# Tuning the minimum direct gap of Mg2GeO4 (spinel) by biaxial strain in the (001) plane

Using SIESTA 5.4.2 with AM05, we search for the biaxial strain in the (001) plane giving Mg2GeO4 (spinel) a minimum direct gap of 3.101 eV, within 0.010 eV. Before these calculations, the crystal structures were relaxed with PBEsol. We can run at 0, +0.75, +1.5 and +2.25 % only.

Starting at 0 %, the calculation yields 3.172 eV. Since the opening run used a limiting setting and its value was too high, only one side is left to try. Running +0.75 % next gives 3.100 eV. That is close enough to the target of 3.101 eV, and the search stops here. By interpolation, the setting for exactly 3.101 eV is about +0.740 %.